Calculations with LDA in SIESTA are used to find the biaxial strain in the (001) plane at which the volume per atom of TiO2 (C2/m) matches 11.661 Å³, with a tolerance of 0.020 Å³. Runs were possible at 0, +0.8, +1.6 and +2.4 % only, and the discussion below is confined to these settings.

The search begins at 0 %, where the result is 11.548 Å³.

At +1.6 %, the calculation gives 11.789 Å³. This setting was selected because the preceding value was too low and because stretching a crystal usually gives it more volume.

Drawing a straight line through the two most recent results, the target would be met at approximately +0.75 %. The calculation is therefore made at +0.8 %, the nearest available setting, and gives 11.669 Å³.

The result agrees with the target of 11.661 Å³ to within the tolerance, so no further runs are required.

The runs described above are collected in the table below, in the order in which they were carried out.

| strain (%) | volume per atom (Å³) |
|---|---|
| 0 | 11.548 |
| 1.6 | 11.789 |
| 0.8 | 11.669 |